The task is to find a crystal with a density of states near the Fermi level of 0.550 states/eV per atom among 12 films that contain cobalt. A result within 0.030 states/eV per atom counts. We run PBEsol in Quantum ESPRESSO 7.5, one candidate at a time. Earlier calculations give the mean nearest-neighbour distance of each candidate. They are listed below.

| candidate | crystal structure | film | mean nearest-neighbour distance (Å) |
|---|---|---|---|
| CoPdGe2(100) | Pmn2_1 | 8.5 Å | 2.34 |
| LaCoAgGe2(100) | I-4m2 | 4.2 Å | 2.43 |
| Co2NiSi6(10-10) | P-3m1 | 13.1 Å | 2.27 |
| CoRuSi2(110) | P4/mmm | 4.1 Å | 2.36 |
| MnCoB2(100) | Pmn2_1 | 9.0 Å | 1.93 |
| FeCo2(001) | I4/mmm | 10.6 Å | 2.45 |
| MnGaCo2(110) | Heusler | 8.0 Å | 2.40 |
| MnCo(110) | CsCl type | 6.0 Å | 2.38 |
| Al2CoAg(110) | P4/mmm | 8.0 Å | 2.49 |
| VCoSi(100) | Pnma | 11.8 Å | 2.31 |
| Co2AgIr(110) | Pmmm | 8.5 Å | 2.49 |
| CoCu(001) | P2/m | 22.3 Å | 2.42 |

In earlier results for films that contain cobalt, mean nearest-neighbour distance and density of states near the Fermi level mostly rise together. So we pick candidates by their mean nearest-neighbour distance.

We start with Co2NiSi6(10-10). The result is 0.368 states/eV per atom.

To bring the value up, the next candidate has a larger mean nearest-neighbour distance: CoRuSi2(110) (2.36 Å). The result is 0.744 states/eV per atom.

Draw a straight line through the last two results. It puts the target at a mean nearest-neighbour distance of about 2.31 Å. Of the candidates left, VCoSi(100) comes nearest, at 2.31 Å. It gives 0.730 states/eV per atom.

The search is over, and it found no match. Keep in mind what the rule told us. The wanted mean nearest-neighbour distance lies between 2.27 Å and 2.31 Å. Every untried candidate falls outside this range. For reference, VCoSi(100) gave the closest result, 0.730 states/eV per atom.